Among 14 crystals of the Cu3Au type, we look for one whose maximum zone-centre phonon frequency without LO shift equals 124.1 cm⁻¹ to within 6.0 cm⁻¹. The maximum zone-centre phonon frequency without LO shift is calculated with PET-OMAD-S in UPET 0.3.1, one candidate after another.

The following table summarises the mean nearest-neighbour distance for all candidates, as obtained in earlier calculations.

<table>
<tr><th>candidate</th><th>mean nearest-neighbour distance (Å)</th></tr>
<tr><td>InAg3</td><td>2.9283</td></tr>
<tr><td>NaHg3</td><td>3.2010</td></tr>
<tr><td>Ag3Bi</td><td>3.0262</td></tr>
<tr><td>NiCu3</td><td>2.4981</td></tr>
<tr><td>HgSb3</td><td>3.3092</td></tr>
<tr><td>ScAl3</td><td>2.8784</td></tr>
<tr><td>HfIr3</td><td>2.7729</td></tr>
<tr><td>ZnPt3</td><td>2.7383</td></tr>
<tr><td>NaZn3</td><td>2.8721</td></tr>
<tr><td>NbCo3</td><td>2.5377</td></tr>
<tr><td>NiMo3</td><td>2.7065</td></tr>
<tr><td>LaTl3</td><td>3.3981</td></tr>
<tr><td>ZrRh3</td><td>2.7582</td></tr>
<tr><td>TaRu3</td><td>2.7234</td></tr>
</table>

Earlier results for crystals of the Cu3Au type show that those with a larger mean nearest-neighbour distance mostly have a lower maximum zone-centre phonon frequency without LO shift, and this guides our choice among the candidates.

Our first choice is HfIr3, for which we obtain 176.6 cm⁻¹. Since the result is too high, Ag3Bi comes next. Its mean nearest-neighbour distance of 3.0262 Å is larger. The calculation gives 126.2 cm⁻¹. With this result inside the tolerance, we have found the crystal we were looking for.